At which pressure does the lattice parameter a of ScAgC2 (P4/nmm) reach 3.552 Å, within 0.002 Å? Calculations with PET-MAD-S 1.6 in UPET answer this. We can compute results at 0, 2, 4 and 6 GPa, and at no other setting.

We start at 2 GPa. The result is 3.584 Å. The value so far is too high. It is known that pressure usually shortens the lattice parameters. The next run therefore used 6 GPa and gave 3.553 Å. This meets the target of 3.552 Å within the tolerance. The search ends after two runs.